## Determination of the biaxial strain in the (0001) plane yielding a specified volume per atom for Ti (hcp)

Calculations with LDA in SIESTA 5.4.2 were used to find the biaxial strain in the (0001) plane at which Ti (hcp) attains a volume per atom of 16.36 Å³, within 0.02 Å³. No settings other than 0, +0.8, +1.6 and +2.4 % can be used in the calculations.

At +1.6 %, the first calculation yielded 16.52 Å³. The result up to this point was too high. This, together with the fact that stretching a crystal usually gives it more volume, led to 0 % being calculated next, and 16.21 Å³ was obtained. According to a straight line through the two latest results, the target lies at about +0.77 %. At +0.8 %, the nearest possible setting, 16.37 Å³ was obtained. With this, the target was reached to within the tolerance after three runs in total.